This section asks which biaxial strain in the (0001) plane gives Zn2GeSnO6 (R3) a minimum direct gap of 1.030 eV, within 0.008 eV. Each run is a PBE calculation in CP2K. Runs are only possible at the following settings: -4.5, -3, -1.5 and 0 %.

The first run, at 0 %, gives 0.936 eV. Next came -3 %, which gave 1.056 eV. It was chosen because the first run, made at the outermost setting, had produced a value that was too low, leaving only the settings on one side. The runs at -3 % and 0 % fall on either side of the target. A run at -1.5 %, between the two, gives 1.014 eV. The target of 1.030 eV falls in the gap between two neighbouring settings, -3 % and -1.5 %. Since neither result is within the tolerance, there is no setting to report. The best available is -1.5 %, which gives 1.014 eV, and a linear estimate between the two places the target at about -2.1 %.